Our goal is a density of 2.60 g/cm³, within 0.20 g/cm³, and the candidates are 11 crystals that contain oxygen. Each is calculated separately with PET-OMAD-S+D3(BJ) using UPET 0.3.1. We already have the mean atomic mass for all candidates, and it is listed below.

| candidate | structure | mean atomic mass (u) |
|---|---|---|
| ZrSi3O8 | P-4m2 | 25.29 |
| LiTaO3 | R3c | 47.18 |
| SrLiHfBiO6 | F-43m | 57.80 |
| Sr2ZnMoO6 | Fm-3m | 43.26 |
| SrSnO3 | Imma | 50.87 |
| Sc2TaVO8 | I-4 | 37.48 |
| LuScV2O8 | I-4m2 | 37.48 |
| Na4VInO6 | Cm | 29.48 |
| SiO2 | P3_221 | 20.03 |
| In2O3 | R-3c | 55.53 |
| MgAl2O4 | spinel | 20.32 |

In earlier results for crystals that contain oxygen, a higher mean atomic mass has mostly been accompanied by a higher density. We use this trend to decide which of the candidates to examine.

The search begins with LiTaO3, which yields 7.65 g/cm³. Being above the target, the result points toward a lower mean atomic mass, so we calculate MgAl2O4 (20.32 u) and find 3.60 g/cm³. That result is too high, so a crystal with a lower mean atomic mass comes next: SiO2, whose mean atomic mass is 20.03 u. It gives 2.69 g/cm³. Because this result meets the target of 2.60 g/cm³ within the tolerance, this crystal is the one the search was after.